**Searching crystals that contain indium for a chosen effective electron mass**

We search among 14 crystals that contain indium for one with an effective electron mass of 0.187 mₑ within 0.010 mₑ, computing one candidate after the other with r2SCAN+D3(BJ) in GPAW 26.7.0.

Earlier calculations give the minimum direct gap of each candidate, as the following table lists.

| candidate | structure | minimum direct gap (eV) |
|---|---|---|
| Ga7InSe7S | P3m1 | 1.358 |
| Ga2In2SeS3 | Cm | 1.406 |
| In4SeS3 | P-3m1 | 1.144 |
| InB4As2N3 | Cm | 1.121 |
| InCuBr4 | C2/m | 0.758 |
| Ga3In3Te2Se4 | Cm | 0.913 |
| InS | P6_3/mmc | 1.260 |
| In8TeSe4S3 | P3m1 | 0.575 |
| In2SeS | R3m | 1.005 |
| Mg2In2Te2S3 | P-3m1 | 2.001 |
| In8Te3Se3S2 | Pm | 0.702 |
| Ga2In6Te3Se5 | Pm | 0.588 |
| GaIn5Te3Se3 | Cm | 0.765 |
| Ga2In2Se3S | Cm | 1.116 |

Earlier results on crystals that contain indium guide the search. In that group, crystals whose minimum direct gap is larger mostly have a larger effective electron mass. The first candidate is Ga7InSe7S, and its effective electron mass comes out as 0.163 mₑ. The result falls short of the target. Next comes Ga2In2SeS3, whose minimum direct gap is larger at 1.406 eV, and it yields 0.192 mₑ. This meets the target 0.187 mₑ, so this crystal is the one we look for. The search ends after two runs.